Selecting from films that contain potassium by ionisation energy

This search looks for a crystal with an ionisation energy of 5.345 eV, within 0.200 eV, among 13 films that contain potassium. The ionisation energy is calculated with HSE06@PBE in GPAW, one candidate at a time. PBE was used for an earlier relaxation of the crystal structures. The following table lists the band gap of each candidate. These values come from earlier calculations.

```
candidate           crystal structure                     film  band gap (eV)
KInTe2(101)                    I4/mcm                   11.4 Å           1.97
KSeClO3(001)                        –   7 Å, Se at the surface           2.35
KNaCl2(11-20)                    R-3m                    8.5 Å           5.65
K2PtCl6(111)                    Fm-3m                    5.8 Å           3.55
KLi2PS4(100)                    I-42m                   16.3 Å           3.48
Cs2KI3(001)                         –  11 Å, Cs at the surface           4.68
KCl(110)                    CsCl type                   13.6 Å           5.46
KBiO3(11-20)                     R-3c                    6.0 Å           1.27
CsKO(11-20)                         –    8 Å, K at the surface           1.71
K2NaCl3(110)                   I4/mmm                   12.4 Å           6.08
K3P(0001)                    P6_3/mmc                   15.2 Å           0.80
Cs3RbK2Au6Se6(010)                  –   11 Å, K at the surface           2.39
KI(001)                     rock salt                   10.8 Å           4.81
```

Earlier results cover films that contain potassium. They show that a larger band gap mostly comes with a higher ionisation energy. The workflow uses this to pick candidates.

K2PtCl6(111) is calculated first. It gives 7.854 eV. The value is too high. K3P(0001) is calculated next, because its band gap of 0.80 eV is smaller. The result is 2.548 eV. A linear estimate from the last two results points to a band gap of about 2.25 eV. The closest remaining candidate is KSeClO3(001), with 2.35 eV. Its result is 6.427 eV. From the two latest results, a linear estimate puts the target at a band gap of 1.92 eV. The next candidate is KInTe2(101), whose band gap is 1.97 eV. The calculation gives 5.272 eV. This crystal meets the tolerance. The search among candidates is complete.